This section finds the biaxial strain in the (001) plane that gives FeS2 (Pnnm) a density of 4.76 g/cm³, within 0.02 g/cm³. All runs used r2SCAN as implemented in GPAW. Only -1.5, 0, +1.5 and +3 % are available as settings for the runs.

Starting at 0 %, we obtain 4.91 g/cm³. The current result is too high. Because stretching a crystal usually lowers its density, the search moved to +3 %, which gave 4.69 g/cm³. From a straight line through the last two results, the target lies at about +2.0 %. At +1.5 %, the closest setting, the value is 4.80 g/cm³. The target of 4.76 g/cm³ lies between the results for +1.5 % and +3 %. These settings are neighbours. Neither result is within the tolerance, so the search ends without a match. The closest result, 4.80 g/cm³, came from +1.5 %. Interpolating linearly between the two gives about +2.0 %.

The following table gives every run, in the order in which it was carried out.

```
strain (%)  density (g/cm³)
0                      4.91
3                      4.69
1.5                    4.80
```